### Mean nearest-neighbour distance of CuF2 (P2_1/c) as a function of strain along [001] under uniaxial stress

At which strain along [001] under uniaxial stress does the mean nearest-neighbour distance of CuF2 (P2_1/c) reach 1.937 Å, within 0.001 Å? Calculations with PBE in Quantum ESPRESSO 7.5 are used to find out. For this, the options are -4.5, -3, -1.5 and 0 %, with nothing outside that list.

We start at -1.5 %, which gives 1.944 Å. The value so far is too high. Since stretching a crystal usually moves its atoms apart, the next run uses -3 %, which gives 1.941 Å. By a linear estimate from the last two points, the target sits at about -5.0 %. The run at -4.5 %, the closest available, gives 1.937 Å. That is within tolerance of the target, so the search stops here after three runs.